For InBSb2 (R3m), the pressure is varied until the density is 6.51 g/cm³ within 0.03 g/cm³. Each run is an AM05 calculation in VASP. Possible settings: 0, 1.5, 3 and 4.5 GPa only.

At 1.5 GPa the result is 6.13 g/cm³. Pressure raises the density. With the current value too low, that points to 3 GPa, which gives 6.31 g/cm³. Drawing a straight line through the last two results puts the target near 4.7 GPa. Next run at 4.5 GPa, the nearest available, gives 6.49 g/cm³. Close enough to 6.51 g/cm³, and the search stops here.